Among 14 crystals that contain fluorine, we look for a minimum direct gap of 10.8 eV, allowing a tolerance of 0.2 eV. The minimum direct gap is computed with HSE06@PBE in GPAW, one candidate at a time. Prior to these calculations, the structures were relaxed with r2SCAN.

The mean atomic mass of each candidate is already known and is listed below.

| candidate | structure | mean atomic mass (u) |
|---|---|---|
| TaO2F | P4/mmm | 57.99 |
| BaTeF6 | Fdd2 | 47.36 |
| LiAsF6 | R-3 | 24.48 |
| K2TeOF4 | Cmcm | 37.22 |
| RbPF6 | R-3 | 28.80 |
| KSrGeO3F | P-6m2 | 38.05 |
| CsCdF3 | cubic perovskite | 60.46 |
| Ca2OF2 | Cmmm | 26.83 |
| RbNaF2 | P4/mmm | 36.61 |
| SnPbF4 | C222_1 | 66.98 |
| CaClF | P6_3/mmc | 31.51 |
| KBiF4 | R-3m | 54.01 |
| AlF3 | ReO3 type | 20.99 |
| CsHgF3 | cubic perovskite | 78.10 |

For crystals that contain fluorine, earlier results indicate that the minimum direct gap is mostly smaller when the mean atomic mass is higher. The search makes use of this.

The first candidate is CaClF, with a minimum direct gap of 7.3 eV. The value falls short of the target, so we turn to a lower mean atomic mass and calculate LiAsF6 (24.48 u), which yields 8.2 eV. The result lies below the target. Moving to a lower mean atomic mass, we calculate AlF3 (mean atomic mass 20.99 u) and find 10.9 eV. This value agrees with the target of 10.8 eV within the tolerance, so this crystal is the one looked for.